Search across crystals that contain fluorine for a given maximum zone-centre phonon frequency without LO shift

Which of the 9 crystals that contain fluorine has a maximum zone-centre phonon frequency without LO shift of 476 cm⁻¹, to within 10 cm⁻¹? The maximum zone-centre phonon frequency without LO shift is calculated for one candidate at a time with PBEsol in VASP.

For reference, the table below lists the mean nearest-neighbour distance of every candidate, taken from earlier calculations.

```
candidate                  mean nearest-neighbour distance (Å)
MgCd2F6 (P-3m1)                                           2.20
AgHF2 (R-3m)                                              1.47
BaCaF4 (R-3m)                                             2.41
NaAgF2 (R-3m)                                             2.33
NaCdF3 (cubic perovskite)                                 2.36
VF2 (rutile)                                              2.05
BaZnAsF (P4/nmm)                                          2.59
NaZnF3 (cubic perovskite)                                 2.16
Mg2NF (I4_1/amd)                                          2.12
```

The choice of candidate is guided by earlier results for crystals that contain fluorine: in these, the mean nearest-neighbour distance and maximum zone-centre phonon frequency without LO shift mostly move in opposite directions, so a larger mean nearest-neighbour distance points to a lower maximum zone-centre phonon frequency without LO shift. First, NaCdF3 is calculated, giving 462 cm⁻¹. The last result is short of the target, so the search moves to NaAgF2, which has a smaller mean nearest-neighbour distance (2.33 Å). It returns 318 cm⁻¹. This goes against expectation: NaAgF2 brings the value further from the target, so factors other than the mean nearest-neighbour distance play a part. The search proceeds. Since the value is too low, MgCd2F6 is tried next because of its smaller mean nearest-neighbour distance of 2.20 Å. Its result is 447 cm⁻¹. A straight line through the last two results puts the target at a mean nearest-neighbour distance of about 2.17 Å. Of the remaining candidates, NaZnF3 comes closest (2.16 Å), and it gives 477 cm⁻¹. This is the crystal the search was looking for, so it ends here.